**Searching crystals of three elements for a crystal with a wanted effective hole mass**

Using GPAW 26.7.0 with PBE+D3, we calculate the effective hole mass of 13 crystals of three elements, one at a time, until one reaches 1.3 mₑ within 0.1 mₑ. All structures had been relaxed with PBE+D3(BJ) before these calculations. Earlier calculations provide the following minimum direct gaps for the candidates.

```
candidate  structure  minimum direct gap (eV)
GaInS2           R3m                      0.9
BiSBr           Pnma                      2.0
Zn2PI            R3m                      0.8
LiAsBr4         C2/m                      2.2
B6PN5          P-6m2                      0.5
Al2SbBr           Cm                      0.5
CdHgCl4         C2/m                      2.7
MgSn5O6         P4mm                      1.5
Al6PN5         P-6m2                      1.5
GaIn2Se3          Cm                      0.4
In2SeS           R3m                      0.5
Al6Se5S           Cm                      1.6
Ga2SbBr           Cm                      0.6
```

In earlier results for crystals of three elements, candidates with a larger minimum direct gap were mostly those with a larger effective hole mass. This informs which one we try next.

We start with Zn2PI, which gives 0.2 mₑ. The value is too low, and LiAsBr4, having a larger minimum direct gap of 2.2 eV, is therefore examined. It gives 0.9 mₑ. The result is below the target. Next is CdHgCl4, with a larger minimum direct gap of 2.7 eV, giving 1.3 mₑ. This crystal is the one we were looking for, and the search ends here after three runs.